Tuning the Poisson's ratio of AlN (wurtzite) by biaxial strain in the (0001) plane

Task: find the biaxial strain in the (0001) plane at which the Poisson's ratio of AlN (wurtzite) reaches 0.2403, within 0.0020. Calculations with PBEsol in Quantum ESPRESSO 7.5 answer this. The available settings are -2, -1, 0, +1 and +2 %, and nothing in between can be run.

At 0 %, the first result is 0.2515.

The value exceeds the target. To find the direction, a second run is made at +2 %. Result: 0.2315.

Drawing a straight line through the last two results puts the target at about +1.1 %. The run at +1 %, the nearest setting, gives 0.2408.

Close enough to 0.2403. The search stops after three runs.